Which of 9 crystals that contain copper has a formation energy of -1.0851 eV/atom, within 0.0800 eV/atom? We calculate the formation energy for one candidate at a time, with PBE in CP2K 2026.2. Earlier calculations give the following mean nearest-neighbour distance for the candidates:

```
candidate	structure	mean nearest-neighbour distance (Å)
CaZrCuO4	I4mm	2.056
CuW3	P2/m	2.645
MnAlCoCu	P4mm	2.516
CaHfCu7Hg3	Pm	2.599
ZrZnCu2Se4	I-42m	2.479
Ni3Cu3Sn2	Pm	2.581
NbCuO3	C2/m	1.896
NiCu2O4	I4_1/a	1.879
Cu3Ag3Sn2	R3m	2.773
```

For crystals that contain copper, earlier results link a larger mean nearest-neighbour distance mostly to a higher formation energy. The next candidate is chosen accordingly. Starting with Cu3Ag3Sn2, we obtain a formation energy of 0.1145 eV/atom. Since the value is too high, we pick ZrZnCu2Se4, whose mean nearest-neighbour distance is smaller at 2.479 Å. The result is -0.6590 eV/atom. Too high. We move to a smaller mean nearest-neighbour distance and take CaZrCuO4 (2.056 Å), which gives -2.3643 eV/atom. The search has ended without a match. The results so far and the search rule put the wanted mean nearest-neighbour distance between 2.056 Å and 2.479 Å, but no untried candidate falls in that range. The closest result came from ZrZnCu2Se4, with -0.6590 eV/atom.